### How I found the strain along [110] under uniaxial stress for a chosen uniaxial stress in CuBSe2 (I-42d)

I wanted to find the strain along [110] under uniaxial stress at which CuBSe2 (I-42d) has a uniaxial stress of -4.16 GPa, give or take 0.40 GPa, and used PET-MAD-S 1.6 in UPET to get there. Keep in mind that I can only compute at -3, -1.5, +1.5 and +3 %.

At +3 % the first calculation gives 3.61 GPa. At this point the value is too high. Since more stretching needs more tensile stress, I moved to +1.5 %, which gave 1.90 GPa. Fitting a straight line to the last two points puts the target near -3.8 %, so I ran the closest available setting, -3 %, and got -4.36 GPa. That falls inside the tolerance, and the search took three runs in total.